## Identifying one of the crystals of two elements with a specified density

Among 10 crystals of two elements, a crystal with a density of 5.31 g/cm³ is sought, within a tolerance of 0.50 g/cm³. Each candidate is calculated in turn, with LDA in VASP.

As a guide, the mean atomic mass of each candidate is tabulated below.

| candidate | mean atomic mass (u) |
|---|---|
| NbIr3 (Cu3Au type) | 167.39 |
| Hg2O (Pn-3m) | 139.06 |
| Ca2O (R-3m) | 32.05 |
| Pd3Si2 (P-3m1) | 75.09 |
| AgSe (rock salt) | 93.42 |
| VP (NiAs type) | 40.96 |
| Al7Ni3 (Im-3m) | 36.50 |
| VNi2 (Immm) | 56.11 |
| Ta5Nb (Cmmm) | 166.28 |
| RuMo (WC type) | 98.51 |

In earlier work on crystals of two elements, crystals with a higher mean atomic mass have mostly shown a higher density. The next candidate is chosen with this in mind.

First, VNi2 was calculated, giving 8.73 g/cm³. The result exceeds the target. The next candidate is therefore Ca2O, whose mean atomic mass is lower at 32.05 u. Its result was 2.66 g/cm³. Drawing a straight line through the previous two results pointed to a mean atomic mass of about 42.55 u. Among those left, VP (40.96 u) was closest. Its result was 5.37 g/cm³. The result matches the target of 5.31 g/cm³, so this is the crystal that was looked for. The search took three runs.